Tuning the shear modulus of W (bcc) by share of W replaced by Ta

The aim is to find the share of W replaced by Ta at which W (bcc) has a shear modulus of 131.50 GPa, to within 4.00 GPa. Calculations were carried out with PBEsol in VASP. The available settings are limited to 0, 25, 75 and 100 %.

At 100 %, the initial calculation yields 72.72 GPa.

The value from the first run, taken at an end of the range, was too low. Since the search cannot go further in that direction, it proceeds to 75 %, where the value is 76.42 GPa.

The previous step approached the target without reaching it. A run further along, at 25 %, gives 131.93 GPa.

This value meets the target within the tolerance, and the search is therefore complete.

All of the runs discussed so far are collected in the table below, in chronological order.

| share replaced (%) | shear modulus (GPa) |
|---|---|
| 100 | 72.72 |
| 75 | 76.42 |
| 25 | 131.93 |